We search 10 crystals of space group Cmm2 that contain silicon for a formation energy of −0.55 eV/atom, within 0.10 eV/atom, running MACE-MPA-0 in MACE 0.3.16 for one candidate at a time.

From earlier calculations, the volume per atom of each candidate is already known:

```json
[
  {"candidate": "ZrSiSn2O8", "volume per atom (Å³)": 11.5},
  {"candidate": "SiGeSn2S8", "volume per atom (Å³)": 21.7},
  {"candidate": "SiGeSn2Se8", "volume per atom (Å³)": 25.8},
  {"candidate": "Zr2SiGeO8", "volume per atom (Å³)": 11.0},
  {"candidate": "ZrCo5NiSi6", "volume per atom (Å³)": 12.1},
  {"candidate": "Hf2SiGeO8", "volume per atom (Å³)": 10.6},
  {"candidate": "ZrSi2GeO8", "volume per atom (Å³)": 9.6},
  {"candidate": "Zr2Ta5NbSi4", "volume per atom (Å³)": 16.9},
  {"candidate": "SiGeSn2O8", "volume per atom (Å³)": 10.6},
  {"candidate": "Zr2HfSiO8", "volume per atom (Å³)": 11.7}
]
```

Among crystals of space group Cmm2 that contain silicon, a larger volume per atom has mostly gone with a higher formation energy in earlier results, and this guides which candidate we try. For ZrSi2GeO8, the first crystal calculated, the formation energy is −2.58 eV/atom. That's too low, so next is a crystal with a larger volume per atom: Zr2Ta5NbSi4, at 16.9 Å³. It gives −0.61 eV/atom. The value is within the tolerance, so the search ends with this crystal after two runs.